At which share of As replaced by P does the band gap of As2Te3 (R-3m) reach 0.228 eV, within 0.010 eV? r2SCAN+D3(BJ) calculations in the unnamed plane-wave code answer this. Calculations are available only at the following settings: 0, 25, 50 and 100 %.

At 0 %, the first run yields 0.285 eV.

A value that is too high at an extreme setting leaves one direction open. The search moves to 25 %, which gives 0.233 eV.

The target of 0.228 eV is thus met within the tolerance, and the search stops here.